Which of 12 crystals that contain lithium has a longitudinal speed of sound of 2.99 km/s, within 0.20 km/s? We calculate the longitudinal speed of sound with MACE-MPA-0+D3(BJ) in MACE, one candidate at a time.

We start from the mean nearest-neighbour distance of each candidate, which earlier calculations provide. The values are collected below.

| candidate | structure | mean nearest-neighbour distance (Å) |
|---|---|---|
| LiLaSn2O6 | Fm-3m | 2.1846 |
| Li2AgCl3 | Immm | 2.5316 |
| NaLiTa2O6 | Fm-3m | 2.1410 |
| KLiTa2O6 | Cmmm | 2.1174 |
| Li4GaIn3Se8 | R3m | 2.4580 |
| LiGa2AgSe4 | I-4 | 2.4606 |
| LiAlCd2Te4 | I-42m | 2.6883 |
| LiInO2 | R-3m | 2.2111 |
| Li2TaAsO6 | R3 | 1.9137 |
| LiInBiSb7Te14 | Pm | 2.9968 |
| Li4Sn2S5O | Cm | 2.2396 |
| CaLiSiHO4 | P2_1 | 1.5871 |

Among crystals that contain lithium, earlier results show the longitudinal speed of sound mostly falling as the mean nearest-neighbour distance rises: a larger mean nearest-neighbour distance usually means a lower longitudinal speed of sound. This guides the search.

The first candidate is Li4Sn2S5O, and its longitudinal speed of sound comes out as 4.45 km/s. Since we are above the target, we move to a larger mean nearest-neighbour distance and try Li2AgCl3, with a mean nearest-neighbour distance of 2.5316 Å. This gives 4.34 km/s. The result is above the target. We therefore pick a crystal with a larger mean nearest-neighbour distance, LiInBiSb7Te14 (2.9968 Å), and get 3.04 km/s. That is close enough to the target of 2.99 km/s, so the search ends with this crystal after three runs.